The question for Ta (bcc) is which share of Ta replaced by In puts its mean nearest-neighbour distance at 3.21 Å, allowing 0.02 Å either way. We find out with PBEsol calculations in GPAW 26.7.0. Only the settings 0, 37.5, 62.5, 75 and 100 % were available for the calculations.

The search begins at 37.5 %, with a result of 2.88 Å.

The value is below the target. With only one run we cannot tell which direction helps, so we try 0 % as well, which gives 2.84 Å.

Wrong direction, so we switch to 62.5 % on the other side and get 2.94 Å.

The direction was right, the step too small. At 75 %, further on, the result is 3.03 Å.

Still short of the target after a step in the right direction, we move on to 100 % and get 3.21 Å.

That is close enough to the target of 3.21 Å, and the search stops after five runs.

All of the runs described above are gathered in the table that follows, in the order they were made.

```
share replaced (%),mean nearest-neighbour distance (Å)
37.5,2.88
0,2.84
62.5,2.94
75,3.03
100,3.21
```